**Finding a crystal with a given volume per atom among crystals of four elements**

Calculations with GFN1-xTB, run in tblite, are used here to find which of 11 crystals of four elements has a volume per atom of 17.199 Å³, within a tolerance of 0.400 Å³, testing one candidate at a time.

We already know the mean atomic mass of all candidates. The table lists it.

\begin{tabular}{lrr}
\hline
candidate & structure & mean atomic mass (u) \\
\hline
Al3Ga2As2P3 & Imm2 & 46 \\
NbW3SeS7 & Cm & 79 \\
Si4Ge2PbC3 & R3m & 50 \\
AlGa3As2P2 & R3m & 56 \\
HfTi3C3N & R3m & 47 \\
Al4AsP2N & Pm & 32 \\
HfTiSi8C10 & Cm & 29 \\
ZnPb3Te3Se & P4/mmm & 144 \\
Al4GaSbAs4 & R3m & 60 \\
Si6Ge3Sn2C5 & P3m1 & 43 \\
Al4GaAs2P3 & Imm2 & 42 \\
\hline
\end{tabular}

For crystals of four elements, earlier results suggest a useful rule: where the mean atomic mass is higher, the volume per atom is mostly larger too. This helps decide which candidate to try.

1. The first candidate is ZnPb3Te3Se, whose volume per atom comes out at 27.938 Å³.
2. The last result lies above the target, which calls for a lower mean atomic mass. The candidate NbW3SeS7, at 79 u, yields 17.022 Å³.

This is close enough to the target of 17.199 Å³, so this crystal is the one the search was looking for, found after two runs.